**Finding the strain along [001] under uniaxial stress that gives LaMnGe (P4/nmm) a target density of states near the Fermi level**

For LaMnGe (P4/nmm), we search for the strain along [001] under uniaxial stress that gives a density of states near the Fermi level of 0.90 states/eV per atom within 0.01 states/eV per atom, using LDA in CP2K. The calculations start from structures already relaxed with PBEsol. A run is possible at -2, -1, 0, +1 and +2 %, and at no setting in between or beyond.

The first run, at 0 %, gives 0.88 states/eV per atom. The value lies below the target. A single run cannot tell the direction, so we try +1 % next and obtain 0.85 states/eV per atom.

A straight line through the last two runs reaches the target at about -0.7 %. The nearest available setting is -1 %, which gives 0.90 states/eV per atom. This value falls within the tolerance of the target, so the search ends here after three runs.